**Longitudinal speed of sound among crystals of space group Imm2**

Search among 11 crystals of space group Imm2 for a longitudinal speed of sound of 5.42 km/s, within 0.20 km/s. Each longitudinal speed of sound is calculated separately, with SevenNet-0+D3(BJ) in SevenNet. The table gives the mean atomic mass, known for all candidates.

| candidate | mean atomic mass (u) |
|---|---|
| Al2InP3 | 43.6 |
| TaNbN2 | 75.5 |
| Hf2SiGeO8 | 48.8 |
| Ti2SiSnO8 | 30.9 |
| Al2InAs3 | 65.6 |
| Zn5SeS4 | 53.4 |
| Al2Ga2InP5 | 46.3 |
| Zr2SiSnO8 | 38.1 |
| Cd2HgSeS2 | 94.8 |
| Ti2SiGeO8 | 27.0 |
| Hf2SiSnO8 | 52.6 |

In crystals of space group Imm2, the longitudinal speed of sound is mostly lower where the mean atomic mass is higher. Earlier results show this, and we use it to choose.

The first candidate is Cd2HgSeS2. Its longitudinal speed of sound comes out at 3.36 km/s. Too low. Next comes a crystal with a lower mean atomic mass, Al2InAs3 (65.6 u). Result: 4.64 km/s. From the last two results, a straight line gives a mean atomic mass of about 47.8 u. The candidate Hf2SiGeO8, at 48.8 u, is nearest. It gives 6.65 km/s. A straight line through the last two results puts the target at a mean atomic mass of about 59.1 u. Of the candidates left, Zn5SeS4 comes nearest, at 53.4 u. It gives 5.04 km/s. By a linear estimate the target lies at a mean atomic mass near 52.3 u. Among those left, Hf2SiSnO8 is closest (52.6 u). Its result: 6.57 km/s. The search ends without a match. The results so far and the search rule place the wanted mean atomic mass between 52.6 u and 53.4 u. No untried candidate has a mean atomic mass in that range. The closest result was that of Zn5SeS4, at 5.04 km/s.